Which of 13 crystals that contain tin has an effective electron mass of 1.233 mₑ, within 0.040 mₑ? We calculate effective electron mass for one candidate at a time, at the rev-vdW-DF2 level with Quantum ESPRESSO 7.5. Previously calculated values of the band gap for all candidates are collected in the table that follows.

```
candidate,band gap (eV)
GeSnPI (Pmn2_1),0.882
NbSn2BiO6 (R3),1.997
MgZn2SnO4 (Cm),0.940
ZnSn3O4 (P4mm),1.233
ZnSnO2 (Cm),1.696
Ba3SnI8 (P3m1),1.591
SnPbCl2O2 (Pc),2.251
GeSnPCl (Pmn2_1),0.923
CaSnCl4 (P4/nmm),2.812
Ge3SnI8 (P-6m2),1.167
GeSnF4 (P4/nmm),2.864
GeSnTeSe (P2_1/m),0.423
Cd3SnBr8 (P-6m2),1.403
```

Guided by earlier results for crystals that contain tin, in which a larger band gap mostly accompanies a larger effective electron mass, the search picks candidates accordingly.

1. The first candidate, SnPbCl2O2, gives an effective electron mass of 0.864 mₑ.
2. A larger band gap is needed, and GeSnF4 (2.864 eV) is calculated next, returning 1.241 mₑ.

Since this agrees with the target of 1.233 mₑ, the search ends with this crystal.